For Zn2GeSnO6 (R3), the biaxial strain in the (0001) plane that gives a strain normal to the plane of -1.1 % within 0.1 % is determined with PBE, using GPAW. No settings other than -2, -1, +1 and +2 % can be used for runs.

The first run, at -2 %, gives 1.6 %.

The value obtained so far is too high. Since a crystal that is stretched in a plane usually gets thinner across it, -1 % was run next, and 0.8 % was obtained.

By linear estimate, the target should be reached at about +1.4 %. The next run is therefore made at +1 %, which gives -0.7 %.

The last two runs, joined by a straight line, point to about +1.5 %. The nearest setting that can be used is +2 %, where -1.4 % is found.

Neither +1 % nor +2 % gives a result within the tolerance, although the target of -1.1 % lies between them and no setting exists between the two. The best of them is +2 %, at -1.4 %. A straight line between their results meets -1.1 % at about +1.6 %.